**Which biaxial strain in the (001) plane gives Mo5Ge3 (I4/mcm) the wanted density**

The goal is to find the biaxial strain in the (001) plane at which the density of Mo5Ge3 (I4/mcm) comes to 9.391 g/cm³, give or take 0.020 g/cm³. The tool for this is PBE, run in the unnamed plane-wave code. Runs were possible at a fixed set of values, namely -1.6, -0.8, 0, +0.8 and +1.6 %.

The search begins at 0 %, which gives 9.482 g/cm³.

So far the value is too high. Physics tells us that stretching a crystal usually lowers its density. That points the search toward +1.6 %. The run there gives 9.296 g/cm³.

Drawing a straight line through the last two results points to about +0.78 %. The closest setting we can use is +0.8 %. It gives 9.390 g/cm³.

This result is close enough to the target of 9.391 g/cm³. The search is over after three runs.